This search looks for the biaxial strain in its plane that brings the minimum direct gap of Sc2TeSe2 (single layer) to 1.19 eV within 0.01 eV, using the unnamed code with PBE+SOC. Only the following settings are available for runs: 0, +1.2, +2.4 and +3.6 %.

To begin, we calculate at +2.4 %. The result is 1.22 eV.

We are above the target, but one run does not give us a slope. At +1.2 %, the next run gives 1.18 eV.

Since the value is within the tolerance, the workflow stops at this point.